We searched among 12 films that contain tellurium for one with a band gap of 1.2 eV, within 0.1 eV, calculating the band gap with LDA in the unnamed code for one candidate at a time.

The following table gives, for each candidate, the mean nearest-neighbour distance known from earlier calculations.

<table>
<tr><th>candidate</th><th>crystal structure</th><th>film</th><th>mean nearest-neighbour distance (Å)</th></tr>
<tr><td>Mg2CdHg2Te3S2(010)</td><td>Cm</td><td>6.5 Å</td><td>2.557</td></tr>
<tr><td>ZnHg2Te2Se(010)</td><td>–</td><td>13 Å, Se at the surface</td><td>2.567</td></tr>
<tr><td>AlAgTe2(110)</td><td>I-42d</td><td>13.2 Å</td><td>2.606</td></tr>
<tr><td>Zn5Be15Te2S18(11-20)</td><td>–</td><td>9 Å, Te at the surface</td><td>2.076</td></tr>
<tr><td>Zn2CdHg2Te5(010)</td><td>Cm</td><td>6.6 Å</td><td>2.637</td></tr>
<tr><td>ZnHg2Te3(010)</td><td>–</td><td>13 Å, Te at the surface</td><td>2.648</td></tr>
<tr><td>ZnCdTeSe(11-20)</td><td>R3m</td><td>8.4 Å</td><td>2.494</td></tr>
<tr><td>GaIn3Te4(100)</td><td>I-42m</td><td>4.1 Å</td><td>2.840</td></tr>
<tr><td>YBiTeO2(100)</td><td>I4mm</td><td>7.8 Å</td><td>2.331</td></tr>
<tr><td>Be2Cd2HgTe5(11-20)</td><td>R3m</td><td>8.6 Å</td><td>2.556</td></tr>
<tr><td>Te5Se(100)</td><td>C2</td><td>17.6 Å</td><td>2.748</td></tr>
<tr><td>ZnHg2Te2S(010)</td><td>–</td><td>13 Å, S at the surface</td><td>2.513</td></tr>
</table>

The choice of candidates was guided by earlier results for films that contain tellurium, in which a larger mean nearest-neighbour distance mostly goes together with a smaller band gap.

The initial calculation, for AlAgTe2(110), gives 1.4 eV. As the value lies above the target, the search continued with ZnHg2Te3(010), which has a larger mean nearest-neighbour distance of 2.648 Å and gives 0.6 eV. As the value lies below the target, the search continued with Zn2CdHg2Te5(010), which has a smaller mean nearest-neighbour distance of 2.637 Å and gives 1.2 eV. This candidate is accordingly the crystal in question, which brought the search to an end.